The aim is to find, among 14 crystals of four elements, one whose formation energy is -2.293 eV/atom within 0.100 eV/atom. Candidates are done one at a time, with r2SCAN in VASP 6.6.1.

For all candidates the mean atomic mass is known in advance.

| candidate | mean atomic mass (u) |
|---|---|
| K2HfMoO6 (P4/mmm) | 45 |
| Sc4ZrHfO10 (Amm2) | 38 |
| AlGaInTe3 (C2/m) | 99 |
| Be3InSb2P (P-6m2) | 59 |
| GaBAsP (Pmm2) | 47 |
| LaMgPO (R-3m) | 53 |
| Ta2Mo2Si5Ge3 (Amm2) | 76 |
| PdPt2RuSi4 (Pm) | 89 |
| BaSrZr2O6 (Fm-3m) | 50 |
| Ga6Sb2AsP3 (C2) | 69 |
| ScGaIn2O6 (R3) | 44 |
| HfTa2CN2 (P3m1) | 97 |
| NaLiNb2O6 (R3) | 31 |
| AlGa2InSb4 (P222_1) | 96 |

Among crystals of four elements, those with a higher mean atomic mass mostly have a higher formation energy. Earlier results show this. The search uses it.

The search starts with Sc4ZrHfO10, whose formation energy is -3.864 eV/atom. Since this falls short of the target, the search moves to a higher mean atomic mass. Be3InSb2P has 59 u and gives 0.050 eV/atom. Since this exceeds the target, the search moves to a lower mean atomic mass. ScGaIn2O6 has 44 u and gives -2.383 eV/atom. This crystal meets the target of -2.293 eV/atom. The search stops here.